Sought: a crystal, out of 10 crystals of space group Immm, whose minimum direct gap is within 0.2 eV of 2.3 eV. Method: HSE06. Program: VASP. One candidate per run. Lattice parameters and atomic positions come from an earlier relaxation with PBEsol.

Each candidate is listed with its mean atomic mass, which is already known.

```
candidate  mean atomic mass (u)
Mg2SnSe3                   67.4
KNa2Cl3                    31.9
Ti3GeO8                    28.7
Mg2SnS3                    43.9
Hf2SN2                     83.4
Ca2MgO3                    25.4
Hf2TeN2                   102.5
Si2GeSnO8                  31.3
LiC                         9.5
Hf2SeN2                    92.8
```

For crystals of space group Immm, earlier results indicate that the minimum direct gap is mostly smaller when the mean atomic mass is higher. This is used to select candidates.

Run 1: Hf2SN2, minimum direct gap 3.2 eV.

This is too high, so a crystal with a higher mean atomic mass is next: Hf2TeN2, with a mean atomic mass of 102.5 u. It gives 1.6 eV.

By a linear estimate, the target corresponds to a mean atomic mass of roughly 94.1 u. Of those left, Hf2SeN2, at 92.8 u, is the closest and yields 2.9 eV.

Search ended without a match. From the results obtained and the search rule, the wanted crystal should have a mean atomic mass between 92.8 u and 102.5 u. No untried candidate falls in this interval. Closest result: Hf2SeN2, with 2.9 eV.